Target: a density of 3.350 g/cm³ for GaBPN (P-6m2), within 0.005 g/cm³. Variable: biaxial strain in the (0001) plane. Method: LDA in CP2K. Runs are possible only at the following settings: -1, -0.5, 0, +0.5 and +1 %.

Run 1 is made at 0 %. Result: 3.399 g/cm³. +1 % is chosen next because the value so far is too high and stretching a crystal usually lowers its density. It gives 3.347 g/cm³. The value is within the tolerance. The search ends.